# Dependence of the density of CsMn2P2 (I4/mmm) on biaxial strain in the (110) plane

The aim was to find the biaxial strain in the (110) plane at which the density of CsMn2P2 (I4/mmm) reached 4.81 g/cm³, within 0.01 g/cm³. This was determined by calculations with PBE in VASP. Only the settings -2.25, -1.5, -0.75 and 0 % were accessible to the calculations.

The initial setting was 0 %, for which 4.70 g/cm³ was obtained. The current value was too low, and because stretching a crystal usually lowers its density, the search turned to the side this implied. At -1.5 % the result was 4.82 g/cm³. This met the target of 4.81 g/cm³ within the tolerance, and no further runs were made.